### Which of the crystals of three elements has the wanted effective hole mass

The aim is to find, among 8 crystals of three elements, one with an effective hole mass of 0.471 mₑ, within a tolerance of 0.040 mₑ. The calculations use vdW-DF2 in SIESTA 5.4.2 and are done one candidate at a time. All crystal structures were first relaxed with PBEsol, and the calculations were then done on those structures.

Earlier calculations give the minimum direct gap for every candidate, as shown in the following table.

| candidate | minimum direct gap (eV) |
|---|---|
| ScGaN2 (P3m1) | 1.586 |
| ScInN2 (P3m1) | 1.784 |
| Sb2TeS2 (I4_1md) | 1.207 |
| BeCuN (P2_1/c) | 1.394 |
| Hf3Si3N8 (P-6) | 2.506 |
| Si6Ge7Sn (R3) | 1.189 |
| ScAlN2 (P3m1) | 1.820 |
| SnSiO4 (I4_1md) | 2.369 |

In earlier results for crystals of three elements, the effective hole mass was mostly larger when the minimum direct gap was larger. The next candidate is chosen with this in mind. We start with SnSiO4. Its effective hole mass is 1.467 mₑ. The value is too high, which points to a smaller minimum direct gap. The next choice, ScAlN2 at 1.820 eV, yields 0.480 mₑ. The search therefore ends with this crystal.